Tuning the volume per atom of In4SeS5 (C2) by pressure

The target is a volume per atom of 22.80 Å³ for In4SeS5 (C2), within 0.06 Å³. We calculate with PBE in GPAW 26.7.0 to locate the pressure that gives it. Runs are available at 0, 1, 2 and 4 GPa and at no other setting.

At 0 GPa, the first calculation yields 23.41 Å³. The value so far is too high. Since pressure lowers the volume per atom, the search moves to 1 GPa, which gives 23.08 Å³. Drawing a straight line through the last two results places the target near 1.8 GPa. We take 2 GPa, the nearest setting we can use, and obtain 22.77 Å³. The setting 2 GPa gives 22.77 Å³ and so meets the target. We stop after three runs.

All runs described so far appear below, listed in the order of execution.

\begin{tabular}{lr}
\hline
pressure (GPa) & volume per atom (Å³) \\
\hline
0 & 23.41 \\
1 & 23.08 \\
2 & 22.77 \\
\hline
\end{tabular}